**Finding a crystal with a given formation energy among crystals that contain zinc**

Take 10 crystals that contain zinc. We look for a formation energy of -0.46 eV/atom, with a tolerance of 0.08 eV/atom. We calculate one crystal after another with PBE+U in VASP 6.6.1.

Each candidate comes with a known mean atomic mass. The table shows these values.

| candidate | structure | mean atomic mass (u) |
|---|---|---|
| Eu3Zn3Sb4 | I-43d | 114 |
| MnZnGeO4 | Pnma | 37 |
| Gd3ZnAlS7 | P6_3 | 66 |
| GdMg4Zn2Al6 | Immm | 42 |
| EuZn4Co | Pmma | 79 |
| MgMn3ZnO8 | P6_3mc | 29 |
| MnZn7O8 | P3m1 | 40 |
| ZnNi7O8 | Amm2 | 38 |
| Zn2Co3BiO8 | R-3m | 46 |
| Mg2ZnFe9O16 | C222 | 31 |

For crystals that contain zinc, a higher mean atomic mass mostly goes with a higher formation energy. That is what earlier results show. So it guides which candidate we pick.

First up is Mg2ZnFe9O16, which gives -1.91 eV/atom. The value is below the target. Next comes a crystal with a higher mean atomic mass: EuZn4Co, at 79 u. Its result is -0.13 eV/atom. Draw a straight line through the last two results. It puts the target at a mean atomic mass of about 70 u. Of the crystals left, Gd3ZnAlS7 comes nearest, at 66 u. It gives -1.90 eV/atom. Here is where the search ends. The results so far, together with the rule we searched by, put the wanted crystal at a mean atomic mass between 66 u and 79 u. None of the untried candidates falls in that window. The closest we got was EuZn4Co, at -0.13 eV/atom. That took three runs in total.